Finding the pressure that gives SrTi2PbO6 (P4/mmm) a chosen density

I tried to determine the pressure at which SrTi2PbO6 (P4/mmm) reaches a density of 7.211 g/cm³, allowing a deviation of 0.020 g/cm³. All runs were done with PET-OMAD-S in UPET. Only 0, 3, 6, 9 and 12 GPa could be used as settings in my runs.

I started at 0 GPa and got 6.786 g/cm³.
The value so far was too low. Since pressure raises the density, I moved to 3 GPa, which gave 6.898 g/cm³.
A linear estimate from the last two runs put the target at about 11.4 GPa. I could not use that value exactly, so I ran 12 GPa instead and obtained 7.201 g/cm³.
Since this lies within the tolerance, I took it as the final result and stopped.